# A target formation energy among crystals of space group Imm2

Target: a formation energy of -0.43 eV/atom, within 0.05 eV/atom. Candidates: 9 crystals of space group Imm2. Each is calculated in turn with PBEsol in the unnamed plane-wave code.

The table lists the volume per atom of each candidate, taken from earlier calculations.

```
candidate   volume per atom (Å³)
Al2W2SO7                    11.1
Al2Ga2InN5                  11.7
AlGa2AsP2                   21.0
Ga2SbAsP2                   22.3
In5Sb2As3                   30.6
Y3AlInN5                    13.0
Ga5AsP4                     20.6
ZrTiMoN3                    10.3
Cd3TeSeS                    28.8
```

The choice is guided by earlier results for crystals of space group Imm2: where the volume per atom is larger, the formation energy is mostly higher as well.

The search starts with Al2Ga2InN5, which gives -0.78 eV/atom.

Since the value is too low, Ga5AsP4 is tried next for its larger volume per atom of 20.6 Å³. It gives -0.39 eV/atom.

The search ends at Ga5AsP4: -0.39 eV/atom, after two runs.